### Change in volume per atom among chlorine-doped crystals that contain selenium

Out of 8 chlorine-doped crystals that contain selenium, we want the one with a change in volume per atom of -0.363 %, within 0.050 %. Calculations use rVV10 in the unnamed plane-wave code and treat one candidate at a time. The distance to the site's neighbours of every candidate is already known from previous calculations. The values are collected here:

| candidate | crystal structure | defect | mean distance to neighbours (Å) |
|---|---|---|---|
| NbWSe4 | P-6m2 | Cl-doped, cell of 24 atoms | 2.6099 |
| WMoSe4 | P-6m2 | Cl-doped, cell of 24 atoms | 2.5518 |
| Pt5Te2Se8 | C2/m | Cl-doped, cell of 30 atoms | 2.6935 |
| TiMoSe2S2 | P3m1 | Cl-doped, cell of 24 atoms | 2.5422 |
| NbSn2Se3S3 | P3m1 | Cl-doped, cell of 36 atoms | 2.8073 |
| TaSe2 | R3m | Cl-doped, cell of 24 atoms | 2.6482 |
| MoSeS | P-6m2 | Cl-doped, cell of 24 atoms | 2.5261 |
| Bi4Se3 | R-3m | Cl-doped, cell of 28 atoms | 2.9961 |

Previous results for chlorine-doped crystals that contain selenium indicate that the change in volume per atom is mostly larger when the distance to the site's neighbours is larger. That helps us choose among the candidates.

1. The first calculation, for Cl-doped MoSeS, gives -1.180 %.
2. The result is below target, so Cl-doped Pt5Te2Se8, with a larger distance to the site's neighbours of 2.6935 Å, is next. It gives 0.191 %.
3. Drawing a straight line through the last two results, we expect the target at a distance to the site's neighbours of roughly 2.6259 Å. We take Cl-doped NbWSe4 (2.6099 Å) and obtain -0.585 %.
4. A linear estimate from the last two points suggests a distance to the site's neighbours near 2.6338 Å. The closest remaining candidate is Cl-doped TaSe2, at 2.6482 Å, which gives -0.365 %.

This crystal matches the target of -0.363 %, and the search ends after four runs.